This page records a search for the strain along [010] under uniaxial stress that brings the minimum direct gap of MgGeN2 (Pna2_1) to 2.70 eV (tolerance 0.01 eV), using WC as implemented in GPAW 26.7.0. All calculations start from structures relaxed with PBEsol. Runs can be carried out at 0, +1, +2 and +3 % and at no other settings.

The search begins at +3 %, where the result is 2.66 eV. The value from the first run, taken at an end of the range, was too low. Since the search cannot go further in that direction, it proceeds to +1 %, where the value is 2.75 eV. According to a straight line through the last two values, the target should be met at roughly +2.1 %. The run at +2 %, the nearest setting available, gives 2.70 eV. This agrees with the target of 2.70 eV within the tolerance, and the search ends after three runs.

The complete set of runs, in the order in which they were made, is given in the following table.

| strain (%) | minimum direct gap (eV) |
|---|---|
| 3 | 2.66 |
| 1 | 2.75 |
| 2 | 2.70 |